### ZnSnP2 (I-42d): finding the share of P replaced by Sb that gives the wanted formation energy

The question here is which share of P replaced by Sb gives ZnSnP2 (I-42d) a formation energy of -0.17 eV/atom, within 0.01 eV/atom. I calculated it with HSE06 in the unnamed plane-wave code. Runs are possible at 0, 25, 50, 75 and 100 % and at no other settings.

I began with 75 % and got -0.14 eV/atom. That is too high, and one run does not show which way to go, so I tried 50 %. It gives -0.17 eV/atom. That is within the tolerance, so the search ends here.